### Tuning the density of Si5Sn3 (R3m) through the biaxial strain in the (0001) plane

To find where the density of Si5Sn3 (R3m) equals 3.843 g/cm³ within 0.010 g/cm³, we vary the biaxial strain in the (0001) plane and calculate each setting with PBE in the unnamed plane-wave code. We compute this quantity only at -2, -1, 0, +1 and +2 %.

A first calculation at 0 % gives 3.967 g/cm³. The value so far is too high. Since stretching a crystal usually lowers its density, the next run uses +1 %, which gives 3.905 g/cm³.

The straight line through the two most recent points crosses the target at roughly +2.0 %. Running at +2 %, as close as the settings allow, gives 3.844 g/cm³. With this value inside the tolerance around the target of 3.843 g/cm³, the search concludes.